Using PET-MAD-S 1.6 in UPET, we calculate the density of 12 crystals that contain selenium one at a time until one reaches 7.582 g/cm³, within 0.200 g/cm³.

The following list gives the known mean atomic mass for all candidates.

| candidate | mean atomic mass (u) |
|---|---|
| Ge4Te2SeS (Pmm2) | 82.1 |
| Cu6SeC (P-6m2) | 59.0 |
| Zn4Te3Se (P-43m) | 90.4 |
| LiPSe2 (Cc) | 49.0 |
| Hg3Se2S (Imm2) | 132.0 |
| ZnGaAuSe3 (Cm) | 94.8 |
| Sc2GeTe2Se2 (I-4m2) | 82.2 |
| NaScSe2O6 (Pnma) | 32.2 |
| MgZn2CdSe4 (P3m1) | 72.9 |
| Zn4Te2SeS (P3m1) | 78.5 |
| MgScSe2I (I-4m2) | 70.8 |
| Ca2TeSe (P4/nmm) | 71.7 |

Among crystals that contain selenium, a higher mean atomic mass has mostly gone together with a higher density in earlier results. This trend, which we apply only within crystals that contain selenium, guides our choice.

We start with MgScSe2I and obtain a density of 3.977 g/cm³. That is too low, so the next candidate should have a higher mean atomic mass: ZnGaAuSe3, with 94.8 u, which gives 6.552 g/cm³. As this falls short, the next choice is Hg3Se2S, whose mean atomic mass of 132.0 u is higher, and its result is 7.680 g/cm³. We have therefore found the crystal in question and can stop here.